This search identifies, among 12 crystals of four elements, a crystal whose maximum zone-centre phonon frequency without LO shift equals 657.6 cm⁻¹ within 20.0 cm⁻¹, calculating one candidate at a time (PET-OMAD-S, UPET). Previously calculated mean nearest-neighbour distances of the candidates are given below.

```
candidate          mean nearest-neighbour distance (Å)
Na3As2PBr2 (Fmm2)                                2.624
Mg3Zn3TeS5 (P3m1)                                2.380
AlGaIn4N6 (Cm)                                   2.032
Zn2HgTeSe2 (P3m1)                                2.493
TaNb2WC4 (R3m)                                   2.194
TaNb4CN4 (P3m1)                                  2.208
BePbTeS (R3m)                                    2.361
ZrTi3Si2Ge2 (Pm)                                 2.541
Ga2In5SbAs6 (R3m)                                2.580
Sr2AlCdHg4 (R-3m)                                3.128
HfTiMoN3 (P3m1)                                  2.144
BaZrAl2O6 (R32)                                  1.993
```

Earlier results for crystals of four elements show that a larger mean nearest-neighbour distance mostly goes with a lower maximum zone-centre phonon frequency without LO shift, which guides the choice.

We start with HfTiMoN3, whose maximum zone-centre phonon frequency without LO shift comes out as 585.7 cm⁻¹. Since the value lies below the target, we turn to AlGaIn4N6, whose mean nearest-neighbour distance is smaller at 2.032 Å. It gives 648.5 cm⁻¹. This is the crystal sought, found after two runs.